Calculations with r2SCAN+rVV10 in VASP 6.6.1 are used to find which of 11 sheets that contain sulfur has an electron affinity of 3.957 eV, within 0.070 eV. They are made for one candidate at a time. The geometry of each crystal comes from an earlier relaxation with r2SCAN+D3(BJ), which is a different method from the one used here.

Earlier calculations give the band gap of every candidate. These values are collected in the following table.

| candidate | form | band gap (eV) |
|---|---|---|
| ZrHfSe3S | single layer | 0.9 |
| Hf2Sn2Se5S3 | single layer | 1.2 |
| WS2 | single layer | 2.0 |
| Bi2S3 | 2 layers | 1.1 |
| ZrHf2TiS8 | 3 layers | 0.9 |
| SrBiS2F | single layer | 1.1 |
| Zr2HfSnS8 | single layer | 1.3 |
| WSeS | single layer | 1.8 |
| MoS2 | single layer | 1.8 |
| PtSeS | 4 layers | 0.5 |
| GaS | 3 layers | 2.3 |

Within sheets that contain sulfur, earlier results show a larger band gap mostly paired with a smaller electron affinity, and this is what guides the choice here.

Starting with Bi2S3, we find an electron affinity of 5.272 eV.

Too high. Following the rule of thumb, we choose WS2, whose band gap of 2.0 eV is larger, and find 3.954 eV.

This crystal is therefore the one we were looking for.